The aim is to find, among 14 crystals of space group P4/mmm that contain carbon, a crystal whose elastic constant C11 is 522.1 GPa to within 9.0 GPa. The elastic constant C11 was computed with PBEsol in the unnamed plane-wave code, one candidate at a time. For each candidate, the volume per atom is already known from earlier calculations, as listed below.

| candidate | volume per atom (Å³) |
|---|---|
| MgCoNi2C | 10.587 |
| TiCdCo6C2 | 10.430 |
| TiZnCo6C2 | 10.070 |
| TiAlC2 | 9.825 |
| CrMoC2 | 9.429 |
| TiVC2 | 9.272 |
| HfTi3C4 | 10.543 |
| HfNbSiC | 14.576 |
| ZrTiC2 | 11.416 |
| HfTaC2 | 11.505 |
| TiNbC2 | 10.497 |
| HfTiCO | 10.750 |
| Ti4CN3 | 9.433 |
| Ti6AlInC2 | 14.486 |

For crystals of space group P4/mmm that contain carbon, earlier results indicate that the elastic constant C11 is mostly lower where the volume per atom is larger. The choice of candidates follows this trend.

For the first candidate, TiZnCo6C2, the calculation yields an elastic constant C11 of 486.9 GPa. Too low a value calls for a smaller volume per atom. The next candidate is CrMoC2, at 9.429 Å³, and it gives 522.6 GPa. That matches the target of 522.1 GPa, so this is the crystal sought, found after two runs.